Which of 11 crystals of space group I-4 that contain sulfur reaches a mean nearest-neighbour distance of 2.1463 Å, to within 0.0100 Å? Candidates are calculated in turn with optB88-vdW in CP2K 2026.2. Each candidate comes with a known mean atomic mass, listed here.

| candidate | mean atomic mass (u) |
|---|---|
| AlPS4 | 31.0 |
| LaLuNb2S8 | 63.0 |
| YPS4 | 41.4 |
| InPS4 | 45.7 |
| ScPS4 | 34.0 |
| Na2GaInS4 | 44.8 |
| K2GaInS4 | 48.9 |
| AlCu2BS4 | 36.6 |
| GaInAu2S4 | 88.3 |
| GaInAg2S4 | 66.1 |
| Li2GaInS4 | 40.8 |

Earlier results show a trend among crystals of space group I-4 that contain sulfur: the mean atomic mass and the mean nearest-neighbour distance mostly rise together, so a higher mean atomic mass points to a larger mean nearest-neighbour distance. The candidates are chosen accordingly.

First, Na2GaInS4 is calculated, giving a mean nearest-neighbour distance of 2.4563 Å. This is too high, so a crystal with a lower mean atomic mass is next: AlPS4, with 31.0 u. It gives 2.1120 Å. Following a straight line through the two latest results, the target lies at a mean atomic mass near 32.4 u, so ScPS4 (34.0 u), the nearest remaining candidate, is tried and gives 2.1456 Å. The search therefore ends here, with this crystal as the one sought.